**Formation energy among crystals that contain iron**

The question addressed here is which of 8 crystals that contain iron has a formation energy of −0.05 eV/atom, within 0.01 eV/atom. The formation energy is calculated for one candidate at a time with PBE in the unnamed plane-wave code. For each candidate the mean nearest-neighbour distance is known from prior calculations, as set out below.

\begin{tabular}{lrr}
\hline
candidate & structure & mean nearest-neighbour distance (Å) \\
\hline
Fe3Co4Pd5 & Pmmm & 2.61 \\
Fe2PtB3 & Cmcm & 2.00 \\
FeAuTeO & Cmme & 2.43 \\
FeSiGe & Ima2 & 2.46 \\
Fe3CoNi2 & C2/m & 2.50 \\
FeNiB2 & I-4m2 & 1.96 \\
MnFe3 & P-6m2 & 2.42 \\
Fe2CoNi5 & Pmmm & 2.49 \\
\hline
\end{tabular}

In crystals that contain iron, a larger mean nearest-neighbour distance has usually been associated with a higher formation energy. This observation, limited to crystals that contain iron, guides the order in which candidates are examined.

1. For FeSiGe, the first candidate, the formation energy is found to be −0.14 eV/atom.
2. The value lies below the target. The next candidate is therefore Fe3Co4Pd5, with a larger mean nearest-neighbour distance of 2.61 Å, and its calculation yields 0.00 eV/atom.
3. A linear estimate based on the last two calculations gives a mean nearest-neighbour distance of approximately 2.56 Å. The search continues with Fe3CoNi2, whose mean nearest-neighbour distance of 2.50 Å is the nearest available, and obtains −0.03 eV/atom.
4. As the result is too high, Fe2CoNi5 is chosen next, its mean nearest-neighbour distance of 2.49 Å being smaller. It produces −0.08 eV/atom.

The search ended without a match. The results obtained and the rule that guided the search indicate that the sought crystal would have a mean nearest-neighbour distance between 2.49 Å and 2.50 Å, yet none of the remaining candidates falls within that range. The closest result was that of Fe3CoNi2, at −0.03 eV/atom.